To find which of 11 crystals that contain cobalt has a formation energy of -2.432 eV/atom, within 0.100 eV/atom, we run r2SCAN+rVV10 calculations in the unnamed code on one candidate at a time.

Each candidate's mean nearest-neighbour distance is known from earlier calculations and is shown below.

| candidate | structure | mean nearest-neighbour distance (Å) |
|---|---|---|
| Co3Si4Ge | R3 | 2.35 |
| Al3CoNiCu | Amm2 | 2.40 |
| Na2GaCoO4 | C2/m | 2.04 |
| LiCoIrSi | R-3m | 2.36 |
| Co3Pt | Cu3Au type | 2.57 |
| Al2CoCu | P4/mmm | 2.47 |
| Al3Co4Si | R3 | 2.31 |
| ThCoPb | P-62m | 2.87 |
| Co4W | I4/m | 2.44 |
| HfCoF6 | Fm-3m | 2.00 |
| LiCoIrSi | P3m1 | 2.35 |

We can use a trend from earlier results: in crystals that contain cobalt, a larger mean nearest-neighbour distance usually comes with a higher formation energy.

First comes LiCoIrSi (P3m1): -0.496 eV/atom. This lies above the target. A crystal with a smaller mean nearest-neighbour distance comes next, namely HfCoF6 (2.00 Å), and the result is -3.301 eV/atom. Fitting a straight line to the last two points suggests a mean nearest-neighbour distance of about 2.11 Å. The candidate closest to that is Na2GaCoO4 (2.04 Å): -1.860 eV/atom. After three runs, we stop. The results and the search rule point to a mean nearest-neighbour distance between 2.00 Å and 2.04 Å for the wanted crystal. No candidate left untried has a value there. The nearest we found was -1.860 eV/atom, for Na2GaCoO4.